I want to find, among 13 crystals of three elements, one with a minimum direct gap of 0.6 eV, within 0.1 eV. I compute the candidates one after another with LAK in VASP 6.6.1. Before these calculations, I had relaxed the crystal structures with PBEsol.

The candidates and their known mean atomic masses:

\begin{tabular}{lrr}
\hline
candidate & structure & mean atomic mass (u) \\
\hline
CdTiO3 & R-3 & 41.65 \\
Al2SbAs & F-43m & 62.66 \\
VCu3S4 & P-43m & 46.23 \\
TiZnO3 & R3c & 32.25 \\
W3MoO12 & P4 & 52.47 \\
HfSiO4 & F-43m & 45.10 \\
SnSiO4 & Cmmm & 35.13 \\
MgSiO3 & Cm & 20.08 \\
Sc2PbS4 & Pnma & 60.76 \\
W2MoO9 & P4/mmm & 50.64 \\
Cs4As3Cl3 & Cm & 86.28 \\
Al3Sb2P & Imm2 & 59.24 \\
Zn6TeS5 & P3m1 & 56.68 \\
\hline
\end{tabular}

I guide the choice by a trend seen in earlier results for crystals of three elements: those with a higher mean atomic mass mostly have a smaller minimum direct gap. For the first candidate, SnSiO4, the result is 3.2 eV. The value is above the target. I move to Al2SbAs, whose mean atomic mass is higher (62.66 u), and obtain 1.2 eV. The last value is too high. I continue with Cs4As3Cl3, whose mean atomic mass of 86.28 u is higher, and get 0.6 eV. This is the crystal sought. The search is complete.